The question is which of 12 films that contain tin has an ionisation energy of 7.252 eV, within 0.100 eV. The ionisation energy is calculated with PBEsol in the unnamed plane-wave code, one candidate at a time.

Earlier calculations give the following mean nearest-neighbour distances for the candidates:

| candidate | crystal structure | film | mean nearest-neighbour distance (Å) |
|---|---|---|---|
| GeSnTe2(11-20) | R3m | 6.4 Å | 2.76 |
| CdSnO3(11-20) | R3c | 11.1 Å | 2.06 |
| Sn2S3(010) | Pnma | 5.7 Å | 2.44 |
| ZnSnF6(10-10) | R-3 | 6.0 Å | 1.92 |
| GeSn4Te2S3(010) | R3m | 8.3 Å | 2.67 |
| Sn3N4(0001) | P6_3/m | 8.6 Å | 2.01 |
| MgSnAs2(11-20) | R3m | 4.3 Å | 2.53 |
| Ba2Sn3O8(110) | C2/m | 11.4 Å | 2.12 |
| SnPb4Se5(010) | R-3m | 4.3 Å | 2.79 |
| Ge2SnO6(001) | C2/c | 7.9 Å | 1.81 |
| Ti2GeSnO8(001) | Immm | 9.8 Å | 1.89 |
| GeSnTeSe(11-20) | R3m | 4.2 Å | 2.66 |

For films that contain tin, previous results suggest that the mean nearest-neighbour distance and the ionisation energy tend to move in opposite directions. So a candidate with a larger mean nearest-neighbour distance is likely to have a lower ionisation energy. The first candidate is MgSnAs2(11-20), and its ionisation energy comes out at 5.423 eV. We are below the target, so I chose Sn3N4(0001), which has a smaller mean nearest-neighbour distance (2.01 Å). The calculation gives 5.787 eV. Too low. A smaller mean nearest-neighbour distance should help, so Ge2SnO6(001) is next, with a mean nearest-neighbour distance of 1.81 Å, and it gives 7.202 eV. So this crystal is the one, found after three runs.